At what number of layers does the band gap of GaSe (P-6m2) reach 0.90 eV within 0.05 eV? Runs with LDA in VASP 6.6.1 settle this. The crystal structures had been relaxed beforehand with PBE+D3(BJ). Calculations are available only at 1, 2, 3 and 4 layers, so the answer must be chosen from these settings.

Starting at 3 layers gives 1.04 eV.

With the value above the target and no slope available from one run, a second run is made at 4 layers, giving 0.90 eV. This agrees with the target of 0.90 eV within the tolerance, so the search ends after two runs.